The task is to find the pressure that gives MnBi (NiAs type) a volume per atom of 20.8 Å³, to within 0.1 Å³. The volume per atom is calculated with PBEsol in GPAW. The settings open to calculation are 0, 1.5, 3, 4.5 and 6 GPa.

We begin at 0 GPa. The result is 21.7 Å³. The value so far is too high. It is known that pressure lowers the volume per atom. The next setting is therefore 3 GPa, on the side this points to. It gives 20.8 Å³. The tolerance is satisfied. The search therefore ends.